# Picking a crystal with a given mean nearest-neighbour distance from crystals of space group R-3m that contain sulfur

We are looking for a crystal among 14 crystals of space group R-3m that contain sulfur with a mean nearest-neighbour distance of 2.69 Å, give or take 0.02 Å. Each candidate is calculated in turn with PET-MAD-S 1.6 in UPET. The mean atomic mass is already known for every candidate, as listed below.

| candidate | mean atomic mass (u) |
|---|---|
| Ga2TeS | 74.78 |
| CsLaS2 | 83.98 |
| Ti3PtS8 | 49.60 |
| Li2Pt3SN8 | 53.09 |
| Ag4TeS | 98.52 |
| Hg2TeS | 140.21 |
| Sn2SeS | 87.11 |
| PbSnS2 | 97.51 |
| SrMgS2 | 44.01 |
| Cd4SeS3 | 78.10 |
| Hf3PtS8 | 82.25 |
| Zr3PtS8 | 60.44 |
| Sc2GeS | 48.65 |
| In2CS | 68.43 |

To choose among the candidates, we lean on earlier results for crystals of space group R-3m that contain sulfur. In those, a higher mean atomic mass mostly came with a larger mean nearest-neighbour distance. Starting with Li2Pt3SN8, we get 1.90 Å. Too low, so the next candidate should have a higher mean atomic mass. We take Hg2TeS (140.21 u) and get 2.87 Å. The result is above the target, so we move to a lower mean atomic mass and try Ag4TeS, at 98.52 u. It gives 2.69 Å. This is close enough to the target of 2.69 Å, so the search ends with this crystal after three runs.